### Screening crystals that contain antimony by Debye temperature: a guide for beginners

Suppose we need a crystal with a Debye temperature of 385.53 K, within 5.00 K, and we have 10 crystals that contain antimony to choose from. The Debye temperature is calculated with PET-MAD-S 1.6 in UPET, one candidate at a time.

Before we start, it helps to look at what earlier calculations tell us. The following table gives the volume per atom for each candidate.

```
candidate     structure  volume per atom (Å³)
Sc2Sb2Te5Se          Pm                  31.0
GaIn4Sb5             Cm                  33.7
In5Sb2As3            Cm                  30.9
Cs2AgBiSb2        P-4m2                  39.9
K2Be2SbAs         P-6m2                  25.3
Ga3In3Sb2As4         Cm                  27.6
In7Sb2As4P          R3m                  29.8
AlIn2Sb2As        I-4m2                  30.9
GaIn2B3Sb6         P3m1                  24.7
GaBSbAs             R3m                  20.3
```

Earlier results for crystals that contain antimony show that those with a larger volume per atom mostly have a lower Debye temperature, and we can use this to guide our choice.

To get started, we calculate Sc2Sb2Te5Se and obtain 193.85 K. To bring the value up toward the target, we pick a crystal with a smaller volume per atom, namely GaBSbAs with 20.3 Å³. It yields 386.77 K. With this result we have found the crystal we were after, and no further calculations are needed. In total, the search for 385.53 K took two runs.